# Band gap as a selection criterion for crystals that contain tungsten

Which of 13 crystals that contain tungsten has a band gap of 3.125 eV, within 0.020 eV? The band gap is calculated with HSE06@PBE in GPAW, one candidate at a time. Before these calculations, the structures had been relaxed with a different method, rev-vdW-DF2. The mean atomic mass of each candidate is already known and listed below.

```
candidate          mean atomic mass (u)
WMoTeSeS2 (P3m1)                  91.75
WMoSeS3 (P3m1)                    75.82
WMoSe2S2 (P3m1)                   83.64
W3TeS5 (Cm)                       93.27
WMoSe4 (P-3m1)                    99.28
WMo3O12 (Cm)                      41.48
W3MoTe4Se4 (Pm)                  122.81
W2TeSe3 (P-3m1)                  122.03
W3MoSe8 (P-6m2)                  106.60
W2SeS3 (Pm)                       90.47
WMo3Te5Se3 (P3m1)                112.22
WMoTe3Se (C2/m)                  123.59
WMo3Te6Se2 (P3m1)                116.27
```

For crystals that contain tungsten, earlier results suggest that a higher mean atomic mass usually comes with a smaller band gap, so the choice follows that trend.

First, W3MoSe8 is calculated, with a band gap of 1.343 eV. The value is too low. Moving to a lower mean atomic mass, we calculate WMo3O12, whose mean atomic mass is 41.48 u, and obtain 3.135 eV. Since this value is within the tolerance of the target, the crystal is the one sought, found after two runs.